The static permittivity of La2O3 (P-3m1) is to be brought to 28.6 (tolerance 0.2) by varying the biaxial strain in the (0001) plane. Each run uses PBEsol in VASP. Available settings for the runs: 0, +0.75, +1.5 and +2.25 %. No other values can be run.

Starting at +0.75 %, the result is 27.3.

Result too low, direction unknown from one point. Run at +1.5 % gives 28.7. The target was 28.6, and this result is within tolerance. Done.